At what biaxial strain in the (0001) plane does the mean nearest-neighbour distance of MgZnO2 (P3m1) come to 1.963 Å, within 0.001 Å? This is settled by calculations with rigid-ion Morse in LAMMPS 22 Jul 2025. Runs could be performed at -3.6, -2.4, -1.2 and 0 % and at no other settings.

A first calculation at -2.4 % gives 1.956 Å. Since stretching a crystal usually moves its atoms apart and the present value is too low, -1.2 % is the natural next setting. It yields 1.963 Å. With this value inside the tolerance, no further runs are needed.